Which of 10 crystals that contain scandium has a mean nearest-neighbour distance of 2.154 Å, within 0.010 Å? The mean nearest-neighbour distance is calculated with SevenNet-l3i5 in SevenNet, one candidate at a time. Each candidate comes with a known mean atomic mass:

```
candidate       structure  mean atomic mass (u)
ScTaGe2O6           Fm-3m                  46.7
ScRh3B              Pm-3m                  72.9
ScNbC2               R-3m                  40.5
Sr3CaSc2Ru2O12         R3                  39.3
LaScAl2O6           I-42m                  33.4
LaScAl2O6           P-3m1                  33.4
Ba2ScSnO6           Fm-3m                  53.4
La2ScAlO6            C2/m                  44.6
ScAlIn2N4              Cm                  44.7
ScTaPb2O6          P4/mmm                  73.6
```

For crystals that contain scandium, earlier results show that the mean nearest-neighbour distance is mostly larger when the mean atomic mass is higher, so the next candidate is chosen with that in mind. The first candidate is Ba2ScSnO6, and its mean nearest-neighbour distance comes out as 2.269 Å. The result is too high. Next is Sr3CaSc2Ru2O12, whose mean atomic mass is lower at 39.3 u, and it gives 2.094 Å. A straight line through the last two results puts the target at a mean atomic mass of about 44.1 u. Of those left, La2ScAlO6 comes nearest (44.6 u), and it gives 2.043 Å. The result for La2ScAlO6 moved away from the target, against the rule of thumb, so mean atomic mass is not all that counts. The search goes on. Since the value is too low, ScTaGe2O6 follows, with its higher mean atomic mass of 46.7 u. The result is 2.153 Å. This crystal is the one that was looked for, so the search ends here.